### Finding the thickness of a film with (110) faces at which BN (zinc blende) reaches a target electron affinity

Calculations with PBE0@PBE in GPAW 26.7.0 are used to find the thickness of a film with (110) faces that brings the electron affinity of BN (zinc blende) to 3.254 eV, within 0.010 eV. Before these calculations, the structures were relaxed with PBEsol. Calculations can be done at 5.1, 7.6, 10.2 and 12.7 Å and at no other setting.

The search begins at 12.7 Å, with a result of 3.275 eV. A value that is too high at the outermost setting leaves a single direction open. The search therefore continues with 7.6 Å and obtains 3.248 eV. The result lies close enough to 3.254 eV, so the search stops after two runs.